We want the biaxial strain in the (001) plane at which ScAlO3 (C2/m) has a mean nearest-neighbour distance of 1.8325 Å, give or take 0.0006 Å. To find it we run PBEsol calculations with VASP. What we have to work with is a fixed set of settings, namely -1.6, -0.8, 0, +0.8 and +1.6 %.

First we try +1.6 %. That gives 1.8360 Å.

What we have so far is too high. Physics helps here: stretching a crystal usually moves its atoms apart. Following that, the next setting is +0.8 %, and it gives 1.8327 Å. That is close enough, and with two runs made the search is finished.